### Finding the pressure that gives TiCo6Mo (P-6m2) a chosen lattice parameter a

For TiCo6Mo (P-6m2), which pressure gives a lattice parameter a of 4.992 Å, within 0.004 Å? We answer this with calculations in VASP 6.6.1, using PBEsol. The choice of settings is limited to 0, 4, 8 and 16 GPa, and no further values can be calculated.

Starting at 0 GPa, we obtain 5.016 Å. The value so far is too high. Since pressure usually shortens the lattice parameters, the next setting to try is 4 GPa, which gives 4.991 Å.

The result falls within the tolerance, so no further runs are needed. In all, two runs were made. If we interpolate between the runs, the value of exactly 4.992 Å corresponds to about 3.84 GPa.